We look for the strain along [001] under uniaxial stress that brings the volume per atom of HfO2 (P4_2/nmc) to 11.25 Å³, with a tolerance of 0.01 Å³, using PET-OMat-S calculations in UPET. Calculations can only be run at the following settings: -1, 0, +1 and +2 %.

Starting at +2 %, we obtain 11.43 Å³.

At this stage the value is too high. We know that stretching a crystal usually gives it more volume, so we move to 0 % and obtain 11.25 Å³.

The target of 11.25 Å³ is met within the tolerance, and the search ends here.